## Solving for strain along [11-20] under uniaxial stress: the Fermi velocity of Ag2O (CdI2 type)

For Ag2O (CdI2 type), we search for the strain along [11-20] under uniaxial stress at which the Fermi velocity equals 3.497 ×10⁵ m/s within 0.005 ×10⁵ m/s. All runs use PBE in FLEUR MaX-R8.1. Runs are possible at -2, -1, 0, +1 and +2 %, and at no other setting.

We begin with +1 %. The result is 3.522 ×10⁵ m/s.
This exceeds the target, and one point cannot tell the direction. A second run at −1 % gives 3.482 ×10⁵ m/s.
Through the last two results, a straight line hits the target near −0.3 %. At 0 %, the nearest setting we can use, we get 3.506 ×10⁵ m/s.
We find no setting that satisfies the tolerance. The target 3.497 ×10⁵ m/s falls between the results of the adjacent settings −1 % and 0 %. The nearer one is 0 %, at 3.506 ×10⁵ m/s, and a straight line through both results crosses the target at about −0.4 %.